**TiNb3O8 (Immm): finding the pressure that gives a target lattice parameter b**

The question addressed by these revPBE calculations in SIESTA is at which pressure the lattice parameter b of TiNb3O8 (Immm) equals 6.757 Å, within a tolerance of 0.008 Å. Only the settings 0, 4, 8 and 16 GPa were available for the runs.

We start at 0 GPa, where the calculation yields 6.841 Å.
At this point the result is too high. It is known that pressure usually shortens the lattice parameters. This points the search toward 8 GPa, where the value is 6.753 Å.
The value is close enough to the target, and the search ends after two runs.
Interpolation between the calculated runs gives about 7.64 GPa as the setting for exactly 6.757 Å.